To find which of 11 crystals of three elements comes within 0.100 eV/atom of a formation energy of -3.263 eV/atom, I ran SOGGA in VASP for one candidate at a time.

The table gives the known mean atomic mass of each candidate.

| candidate | structure | mean atomic mass (u) |
|---|---|---|
| CaCuBi | half-Heusler | 104 |
| NaGaSe2 | I-42d | 63 |
| Ga2AsN | Cm | 57 |
| Nb4CN2 | I-4m2 | 59 |
| YAlO3 | R-3c | 33 |
| MnAl2Re3 | Amm2 | 111 |
| Hf5TiSi4 | P4/m | 105 |
| Al3InSe4 | Pm-3m | 64 |
| LaYO3 | P-6m2 | 55 |
| V4Pd5Pt3 | C2 | 110 |
| ScHfAl | P4/nmm | 83 |

For crystals of three elements, earlier results show a higher formation energy mostly in those with a higher mean atomic mass. The search follows this.

First candidate: Al3InSe4, giving -0.367 eV/atom.

That is too high, so the next candidate has a lower mean atomic mass: YAlO3, at 33 u. It gives -3.372 eV/atom.

The value is too low, so a higher mean atomic mass is needed. LaYO3, at 55 u, gives -3.282 eV/atom.

This is the crystal in question. The search is finished after three runs.